Zn2HgS3 (P3m1): biaxial strain in the (0001) plane required for a given mean nearest-neighbour distance

Objective: a mean nearest-neighbour distance of 2.381 Å ± 0.001 Å for Zn2HgS3 (P3m1), reached by adjusting the biaxial strain in the (0001) plane. Method: PET-MAD-S 1.6, run in UPET. Calculations are restricted to the settings -1, -0.5, 0, +0.5 and +1 %.

A first run at 0 % gives a value of 2.378 Å. The result so far is too low, and stretching a crystal usually moves its atoms apart. On that basis the search continues with +1 %, which returns 2.384 Å.

Fitting a straight line to the last two results puts the target near +0.50 %. A run at +0.5 %, the nearest available setting, yields 2.381 Å. This is within tolerance of the target, and the search ends.